The aim is a mean nearest-neighbour distance of 2.6715 Å for ZrSe2 (CdI2 type), within 0.0004 Å, and the setting to vary is the share of Zr replaced by Hf. Each run is a PBE+D3(BJ) calculation in the unnamed code. Keep in mind that the only settings I am able to compute are 0, 25, 50, 75 and 100 %.

The first run, at 75 %, gives 2.6708 Å. This falls short of the target. To see which way the value moves, I add a run at 100 % and get 2.6698 Å.

The linear estimate from the last two runs is about 57 %. The nearest setting I can use is 50 %, and there I obtain 2.6717 Å. That meets the target 2.6715 Å within the tolerance, and I stop.